# Finding the biaxial strain in its plane that gives GaS (single layer) a chosen electron affinity

We look for the biaxial strain in its plane that brings the electron affinity of GaS (single layer) to 4.29 eV, with a tolerance of 0.03 eV, using RPBE calculations in GPAW. Calculations can only be run at the following settings: -1.2, 0, +1.2 and +2.4 %.

The first run, at 0 %, gives 4.10 eV.

The result is below the target. To find which way to go, we make a second run at +1.2 %, which gives 4.31 eV.

As this falls within the tolerance, we stop the search, having made two runs in total.